I wanted to find the biaxial strain in the (0001) plane at which HfSeS (P3m1) had a maximum zone-centre phonon frequency without LO shift of 309.8 cm⁻¹, to within 0.6 cm⁻¹, and ran PBE+D3(BJ) calculations in VASP to find it. The calculations could only be run at -1, -0.5, 0, +0.5 and +1 %.

I started at 0 %, which gave 303.9 cm⁻¹. The value was below the target, but a single run gave no direction, so I tried +0.5 % as well. That gave 300.7 cm⁻¹. The last two runs, joined by a straight line, pointed to about −0.92 %. The closest setting I could use was −1 %, and it gave 310.1 cm⁻¹. Since that was close enough to 309.8 cm⁻¹, no further runs were needed.